### Determination of the pressure that yields a prescribed effective hole mass in MgSn3O4 (P4mm)

For MgSn3O4 (P4mm), the pressure giving an effective hole mass of 1.009 mₑ within 0.020 mₑ is searched for, using rev-vdW-DF2 as implemented in VASP 6.6.1. The settings considered here are restricted to 0, 0.5, 1 and 1.5 GPa.

At 0 GPa, a value of 0.938 mₑ is obtained. The first calculation used the setting at one end of the range and gave a value below the target. The search was accordingly restricted to the remaining side, where 0.5 GPa yielded 0.969 mₑ.

From a straight line through the two most recent results, the target is expected at about 1.15 GPa. The run is made at 1 GPa, the nearest available setting, and gives 1.051 mₑ. The results for 0.5 GPa and 1 GPa lie on either side of 1.009 mₑ, and no other settings are available between them. Since both miss the tolerance, the search is concluded without success. The closer result, 0.969 mₑ, belongs to 0.5 GPa, and a linear estimate places the target near 0.74 GPa.